**CoWP (Pnma): solving for the pressure at a wanted lattice parameter c**

The aim is the pressure at which CoWP (Pnma) has a lattice parameter c of 6.630 Å (tolerance 0.003 Å). Runs were done with LDA in SIESTA 5.4.2. Only 0, 3, 6 and 12 GPa can be run, and nothing in between.

The initial calculation at 0 GPa gives 6.647 Å.

The value so far is too high. Since pressure usually shortens the lattice parameters, the next setting to try is 6 GPa, which gives 6.612 Å.

The last two runs, joined by a straight line, reach the target at roughly 2.9 GPa. At 3 GPa, the nearest possible setting, the result is 6.630 Å.

This meets the target within the tolerance. Total: three runs.